This section seeks the thickness of a film with (11-20) faces at which FeNi (WC type) attains a net spin moment per atom of 1.801 μB, to within 0.004 μB, using PBE as implemented in SIESTA. Calculations are available only at 3.7, 4.9, 6.2 and 7.4 Å, so the answer can be given only in terms of these settings.

At 7.4 Å, the initial run produces 1.735 μB. The opening run used a setting at the limit of the range, and its value turned out to be too low. This left only one side of the range open, so the search moved on to 6.2 Å, where the value was 1.790 μB. Continuing in the same direction, since the last step did not go far enough, the next run at 4.9 Å gives 1.801 μB. With this value inside the tolerance, the search is complete, having taken three runs in total.